For Si2SnPb5 (P3m1), the pressure giving a volume per atom of 34.7 Å³, within 0.2 Å³, was sought. The runs used PBE in the unnamed code. Runs were available for 0, 1.5, 3 and 6 GPa, and only for these.

At 0 GPa, the starting point, the result was 36.4 Å³. 3 GPa was run next and gave 33.6 Å³. It lay on the side indicated by physics, since pressure lowers the volume per atom and the value so far had been too high. The straight line through the last two points crossed the target at about 1.8 GPa. At 1.5 GPa, the nearest setting, the result was 34.8 Å³. The search ended here, since the result was within the tolerance.